Candidates from a set of 9 crystals that contain tantalum are calculated one at a time with PET-OMat-S in UPET 0.3.1, until one shows a shear modulus of 152 GPa within 4 GPa. Earlier calculations report the volume per atom of all candidates, and the table below summarises these values.

```
candidate          volume per atom (Å³)
TaC (P-62m)                       12.25
Ta7NbC2N2 (Pm)                    13.78
TaAl10Co (R-3)                    15.49
Y4TaN5 (I4)                       13.78
Ta3NbPt2 (Pmc2_1)                 17.57
Ta3VSi4 (Pmmm)                    15.32
Ti2TaNbW4 (P2/m)                  16.66
TaNbSi2 (P4/mmm)                  17.21
Ta5CrC3N3 (Imm2)                  11.49
```

The choice follows a trend from earlier results for crystals that contain tantalum: those with a larger volume per atom mostly show a lower shear modulus.

1. The first candidate, Ti2TaNbW4, gives 53 GPa.
2. Since the result is too low, the next candidate has a smaller volume per atom. For TaC (12.25 Å³), we obtain 131 GPa.
3. To bring the value up, we select Ta5CrC3N3, whose volume per atom of 11.49 Å³ is smaller, and obtain 153 GPa.

The result identifies this crystal as the one sought.